We search 11 crystals that contain silicon for one with an elastic constant C12 of 59.8 GPa, within 4.0 GPa. Each candidate is calculated separately with SevenNet-0 in SevenNet 0.13.0.

The table lists the volume per atom of each candidate from earlier calculations.

| candidate | volume per atom (Å³) |
|---|---|
| CaNi4Si2Pb (P-6m2) | 16.4 |
| YTaSi2O8 (I-4) | 10.2 |
| ZrTiSiSnO8 (I-4m2) | 11.9 |
| NiPtSi (I-4m2) | 14.2 |
| Ti2TaSiC2 (P-6m2) | 12.4 |
| NiRuSi4 (P4/mmm) | 14.3 |
| Ag6Si2B (P-62m) | 16.7 |
| BaHfFe2Si2 (P4mm) | 20.1 |
| HfSi3C4 (P3m1) | 11.7 |
| ZrNiRuSi2 (I-4m2) | 14.8 |
| Ti2TaSi2 (P4/mbm) | 15.4 |

We use a trend from earlier results for crystals that contain silicon: where the volume per atom is larger, the elastic constant C12 is mostly lower. For NiPtSi, the first candidate, the elastic constant C12 is 169.4 GPa. Too high. Next is BaHfFe2Si2, whose volume per atom is larger, at 20.1 Å³. The result is 43.3 GPa. Since the result is too low, the next candidate has a smaller volume per atom: Ag6Si2B, at 16.7 Å³, giving 66.9 GPa. The search ends without a match. The results so far and the search rule point to a volume per atom between 16.7 Å³ and 20.1 Å³. No untried candidate lies in that range. The closest result was for Ag6Si2B, at 66.9 GPa.